# Which of the crystals of space group I-4 that contain selenium has the elastic constant C13 I want?

I look for an elastic constant C13 of 31.53 GPa, within 1.00 GPa, among 13 crystals of space group I-4 that contain selenium. The calculations are done with r2SCAN in the unnamed code, one crystal at a time.

The table below lists the formation energy of every candidate, taken from earlier calculations.

```
candidate   formation energy (eV/atom)
Ga2CuAgSe4                     −0.5474
BeSeO4                         −1.4292
In2CdSe4                       −0.7380
GaInCdSe4                      −0.7445
Li2CdSiSe4                     −0.9671
ZnAg2SiSe4                     −0.4707
ZnCu2SiSe4                     −0.4921
AlGaAg2Se4                     −0.6408
MgGa2Se4                       −0.9387
GaInAg2Se4                     −0.5382
ZnAlGaSe4                      −0.8803
ZnAl2Se4                       −0.9919
GaAg2BSe4                      −0.3346
```

Earlier results for crystals of space group I-4 that contain selenium show that those with a higher formation energy mostly have a higher elastic constant C13. I use this to guide my choice. My first choice is GaAg2BSe4, with a result of 57.04 GPa. Since the value lies above the target, I choose a crystal with a lower formation energy. This is MgGa2Se4 (−0.9387 eV/atom), which gives 32.37 GPa. The result lies within the tolerance of the target, which makes this the crystal I wanted.